# Finding the pressure that gives WSi2 (I4/mmm) a chosen volume per atom

For WSi2 (I4/mmm), we look for the pressure at which the volume per atom comes to 13.038 Å³, within 0.020 Å³. Each run is a calculation with PBEsol in Quantum ESPRESSO. Calculations are available only at the following settings: 0, 2, 4 and 6 GPa.

A first run at 0 GPa yields 13.351 Å³. The value so far is too high. Since pressure lowers the volume per atom, the next setting should lie on the side this indicates, so we try 2 GPa. It gives 13.239 Å³. A straight line through the last two runs reaches the target at about 5.6 GPa. The nearest available setting is 6 GPa, which gives 13.028 Å³. The result lies within the tolerance, so no further runs are needed.